Screening crystals with the spinel structure for a target formation energy

Goal: one of 10 crystals with the spinel structure with a formation energy of −2.2279 eV/atom, within 0.0600 eV/atom. Candidates are calculated singly with PBEsol in VASP 6.6.1.

For every candidate, the mean atomic mass is known in advance and given below.

```
candidate  mean atomic mass (u)
Lu2ZnS4                   77.65
AlFe2O4                   28.95
MnGa2O4                   36.91
NaW2O4                    64.95
Na2LiF4                   18.42
In2CuS4                   60.20
FeNi2Se4                  69.87
Hf2SiN4                   63.01
FeNi2S4                   43.07
FeNi2Te4                  97.66
```

I choose the next candidate using a trend seen earlier for crystals with the spinel structure: where the mean atomic mass is higher, the formation energy is mostly higher as well.

The search begins with AlFe2O4. Its formation energy is −1.8153 eV/atom.

Too high, so I move to a lower mean atomic mass and pick Na2LiF4 (18.42 u). The result is −2.2654 eV/atom.

This is the crystal I was looking for, so the search ends here.